# MoB (Cmcm): the strain along [010] under uniaxial stress for a given uniaxial stress

The question is which strain along [010] under uniaxial stress brings the uniaxial stress of MoB (Cmcm) to 3.55 GPa within 0.70 GPa. It is answered by runs with r2SCAN in the unnamed code. Results can be obtained at -1.6, -0.8, +0.8 and +1.6 % only.

The search begins at -1.6 %, which gives -7.22 GPa. So far the value is too low. It is known that more stretching needs more tensile stress. This points to -0.8 % as the next setting. The result is -3.53 GPa. By a straight line through the last two results, the target lies at about +0.73 %. The nearest setting available is +0.8 %. There the result is 3.29 GPa. The result is close enough to the target. No further runs are needed.